For Li2AuSn (F-43m) we search for the pressure that gives a lattice parameter a of 6.142 Å within 0.020 Å. Each run is a TPSS calculation in VASP. Only 0, 4, 8 and 16 GPa are available as settings for a run.

At 0 GPa the result is 6.508 Å. Our last value was too high, and since pressure usually shortens the lattice parameters, we know where to look next. The run at 8 GPa gives 6.288 Å. A straight line through the last two runs reaches the target at about 13.3 GPa. The nearest setting we can use is 16 GPa, and it gives 6.143 Å. This is within the tolerance, and the search is complete after three runs.

The runs described above are listed below in the order in which they were made.

| pressure (GPa) | a (Å) |
|---|---|
| 0 | 6.508 |
| 8 | 6.288 |
| 16 | 6.143 |